Which of these 10 crystals of three elements has a band gap of 1.7 eV, within 0.1 eV? The band gap is calculated with RPBE in GPAW, one candidate at a time. Earlier calculations have already provided the mean nearest-neighbour distance for all candidates. They are:

| candidate | mean nearest-neighbour distance (Å) |
|---|---|
| AlInP2 (P-4m2) | 2.461 |
| ScIrSi3 (I4mm) | 2.472 |
| TaAl4W (P4/mmm) | 2.740 |
| InB2N3 (Cm) | 1.577 |
| BaTiO3 (cubic perovskite) | 2.201 |
| TaWGe4 (P4/mmm) | 2.753 |
| BaCr2As2 (I4/mmm) | 2.721 |
| BaCu2As2 (I4/mmm) | 2.712 |
| Al5GaP6 (Pmm2) | 2.402 |
| SnSiO4 (F-43m) | 1.687 |

Among crystals of three elements, a larger mean nearest-neighbour distance has mostly gone with a smaller band gap in earlier results, and the search uses that as a guide. First up is TaWGe4. Its band gap comes out at 0.0 eV. That is too low, so next comes a crystal with a smaller mean nearest-neighbour distance: Al5GaP6, at 2.402 Å. It gives 1.8 eV. This crystal is the one we were after, and the search ends.